Calculations with PBEsol, carried out in FLEUR, are used to find the pressure at which Ca2ZnCl2O2 (I4/mmm) has a band gap of 1.78 eV, to within 0.02 eV. At settings other than 0, 5, 10 and 15 GPa, no runs could be done.

At 0 GPa, the first calculation yields 1.92 eV.

At the outermost setting the first result exceeds the target. The remaining candidates all lie on one side of it, so 10 GPa follows, with the result 1.78 eV.

This result is close enough to the target of 1.78 eV, so the search stops here, after two runs in total.